Searching films with (11-20) faces for a given ionisation energy

Calculations with vdW-DF-C09 in SIESTA 5.4.2, done one candidate at a time, were used to find which of 11 films with (11-20) faces has an ionisation energy of 5.287 eV, within 0.070 eV. Geometries come from an earlier relaxation with PBEsol. The table lists the band gap for each candidate, from previous calculations.

```
candidate        crystal structure    film  band gap (eV)
MgPbSeC(11-20)                 R3m   3.9 Å           0.63
NaSnN(11-20)                P6_3mc   5.0 Å           0.82
ScAlN2(11-20)                 P3m1  10.0 Å           2.31
Ga3SbP2(11-20)                P3m1   8.0 Å           0.87
ScAlO3(11-20)                  R3c   7.6 Å           3.71
CdSnP2(11-20)                  R3m   4.2 Å           1.35
GaAs(11-20)               wurtzite   8.0 Å           1.46
MgZn3O4(11-20)                P3m1   8.1 Å           1.85
Ga2PN(11-20)                  P3m1   7.0 Å           1.14
ZnSiBiAs(11-20)                R3m   8.3 Å           0.27
MgGeN2(11-20)                 P3m1   9.6 Å           0.80
```

Among films with (11-20) faces, a larger band gap has mostly gone with a higher ionisation energy in earlier results, so the search uses that.

1. First candidate: MgPbSeC(11-20), with an ionisation energy of 5.050 eV.
2. The result is too low. Ga3SbP2(11-20), whose band gap is 0.87 eV and so larger, gives 4.863 eV.
3. Ga3SbP2(11-20) goes the wrong way relative to the trend. Band gap alone does not decide the outcome. Since the value is too low, a larger band gap is needed. CdSnP2(11-20), with 1.35 eV, gives 5.438 eV.
4. A linear estimate through the last two runs gives about 1.22 eV in band gap. The closest candidate not yet run is Ga2PN(11-20), at 1.14 eV. It gives 5.257 eV.

That is close enough to 5.287 eV to be within the tolerance, so this crystal is the one sought.